Runs with PET-OMAD-S in UPET 0.3.1 are used to find the pressure at which the linear thermal expansion coefficient at 300 K of NaYS2 (R-3m) equals 19.02 ×10⁻⁶/K within 0.90 ×10⁻⁶/K. Calculations are available only at the following settings: 0, 0.5, 1 and 2 GPa.

The search begins at 0 GPa, with a result of 24.00 ×10⁻⁶/K.
Starting at an extreme setting gave a value above the target. The remaining candidates therefore all lie on one side, and 0.5 GPa is tried next. The result is 19.00 ×10⁻⁶/K.
That falls within the tolerance, which ends the search. It took two runs in total.
Between the runs, an interpolation places 19.02 ×10⁻⁶/K at about 0.498 GPa.